# Choice of pressure to reach a specified density for Mn5Ge3 (P6_3/mcm)

The aim is to find the pressure at which the density of Mn5Ge3 (P6_3/mcm) reaches 8.12 g/cm³, to within 0.03 g/cm³. This is answered with PBEsol calculations in the unnamed code. The available runs are restricted to 0, 0.3, 0.7, 1.5, 3, 5, 7.5 and 10 GPa.

Run one is made at 0 GPa and gives 7.88 g/cm³. It is known that pressure raises the density. With the present value too low, the search therefore moves to 1.5 GPa, which returns 7.96 g/cm³. On a linear estimate from the two most recent runs, the target lies near 4.50 GPa. A run at 5 GPa, the nearest available setting, gives 8.14 g/cm³. The target is reached to within tolerance, and the search ends.